A hunt through crystals that contain zirconium for a given density

The search covers 10 crystals that contain zirconium. The goal is a density of 3.904 g/cm³, within 0.100 g/cm³. One by one, candidates get a PBE calculation in the unnamed code. The mean atomic mass of every candidate is already known. The table lists it.

| candidate | structure | mean atomic mass (u) |
|---|---|---|
| Mg3ZrN | P4/mmm | 35.63 |
| ZrNbSe3 | P6/mmm | 84.21 |
| Zr2HfS6 | R-3 | 61.48 |
| BaZr2O5 | Cmmm | 49.97 |
| Zr2BeS4 | Pm | 45.67 |
| ZrSi3O8 | P-4m2 | 25.29 |
| ZrWS3 | cubic perovskite | 74.25 |
| ZrB3 | Cu3Au type | 30.91 |
| Zr2Ta | cubic Laves | 121.13 |
| Zr2AlN3 | P6_3/mmc | 41.91 |

For crystals that contain zirconium, earlier results point one way. When the mean atomic mass is higher, the density is mostly higher too. That helps decide which candidate to try.

First up is ZrNbSe3, with a density of 4.701 g/cm³. That is too high. So the next crystal should have a lower mean atomic mass. We pick ZrWS3, with 74.25 u. It gives 5.185 g/cm³. The result for ZrWS3 moved away from the target, against the rule of thumb. So the mean atomic mass is not all that counts. The search goes on. To bring the value down, we need a lower mean atomic mass. Zr2HfS6 has 61.48 u and gives 3.866 g/cm³. The result is within the tolerance of the target value. This crystal is the answer.